The strain along the line at right angles to a shortest lattice vector under uniaxial stress at which In8Te2Se5S (single layer) reaches the wanted ionisation energy

The aim was an ionisation energy of 5.874 eV for In8Te2Se5S (single layer), within 0.007 eV, by adjusting the strain along the line at right angles to a shortest lattice vector under uniaxial stress. All runs were PBEsol calculations in GPAW 26.7.0. The set-up only allows runs at -3, -1.5, 0, +1.5 and +3 %, so I can't check any intermediate values.

To begin with I did a run at 0 % and got 5.825 eV.

This falls short of the target. With only one point it is unclear in which direction to move, so the next run was at -3 %, which gave 5.890 eV.

The results at -3 % and 0 % bracket the target, so I went to -1.5 %, between them, and obtained 5.856 eV.

None of the available settings gets within the tolerance. The target of 5.874 eV sits between the results for -3 % and -1.5 %, adjacent settings, and the better of them is -3 % with 5.890 eV. A linear interpolation suggests the target would be reached at about -2.3 %.